Which biaxial strain in the (001) plane gives SrO (rock salt) the wanted band gap

At which biaxial strain in the (001) plane does the band gap of SrO (rock salt) reach 4.84 eV, within 0.01 eV? We answer this with G0W0@PBE calculations in VASP 6.6.1. A relaxation with PBEsol precedes these calculations and supplies the crystal structures. Our setup supports runs at -3, -2, -1 and 0 % only.

Starting at −1 %, the calculation gives 4.89 eV. Too high, and with only one run the right direction is unclear, so we probe 0 %, which returns 4.93 eV. A linear estimate from the last two runs puts the target near −2.2 %. We run at −2 %, the closest available setting, and obtain 4.84 eV. The target of 4.84 eV is met within the tolerance, so no further run is needed.